# Adjusting pressure to obtain a given band gap for CdSnO2 (P4mm)

The question taken up next concerns CdSnO2 (P4mm): which pressure gives it a band gap of 0.30 eV, to within 0.02 eV? It is settled by calculations with PBE in Quantum ESPRESSO. For the structures themselves, a prior relaxation with PBE+D3(BJ) was used. Calculations are available at 0, 1.5, 3, 4.5 and 6 GPa and at no other settings.

The first run, at 0 GPa, gives 0.54 eV.
The first run was placed at one end of the range of settings, and its result came out too high. Only settings on one side are left to try, so the search moves to 1.5 GPa, which gives 0.40 eV.
The linear estimate from the last two runs is about 2.6 GPa, and the nearest available setting, 3 GPa, yields 0.31 eV.
That is close enough to the target of 0.30 eV, so no further run is needed.